Which of the crystals that contain oxygen has the wanted band gap: work so far

This search covers 8 crystals that contain oxygen. The aim is a band gap of 5.62 eV, with a tolerance of 0.20 eV, and the band gap is computed with PBE in the unnamed code for one candidate at a time. Earlier calculations already give the shortest interatomic distance for every candidate. These values are collected here.

| candidate | shortest distance (Å) |
|---|---|
| SiO2 (P6_222) | 1.62 |
| HfO2 (P2_1/c) | 2.05 |
| GeO2 (P3_121) | 1.77 |
| SiO2 (P3_121) | 1.62 |
| NiO (CsCl type) | 2.26 |
| CrO2 (rutile) | 1.91 |
| PbTiO3 (P4mm) | 1.74 |
| WO3 (P6/mmm) | 1.91 |

Within crystals that contain oxygen, earlier results link a larger shortest interatomic distance to a smaller band gap in most cases. This relation shapes the choice of candidates.

For the first candidate, HfO2, the result is 4.04 eV. The target lies higher, so we went to a crystal with a smaller shortest interatomic distance: WO3, at 1.91 Å, which gives 0.66 eV. The result for WO3 moved away from the target, against the rule of thumb, so the shortest interatomic distance is not all that counts. Since the value is too low, we picked SiO2 (P6_222), which has a smaller shortest interatomic distance of 1.62 Å. The result is 5.55 eV. This is within the tolerance, so this crystal is the one sought.